This search concerns Cd2FeAgTe4 (Cm): which biaxial strain in the (001) plane gives a volume per atom of 33.7 Å³, within 0.1 Å³? Each run is a PBE calculation in VASP. Only the settings 0, +1, +2 and +3 % are available, so the search is limited to these values.

The search opens with a run at 0 %, which gives 32.9 Å³. Because stretching a crystal usually gives it more volume and the current value is too low, the next setting to try is +1 %. This yields 33.2 Å³. A straight line through the last two runs reaches the target at about +2.7 %. The nearest available setting is +3 %, which gives 33.7 Å³. That result is close enough to the target of 33.7 Å³, and we stop after three runs.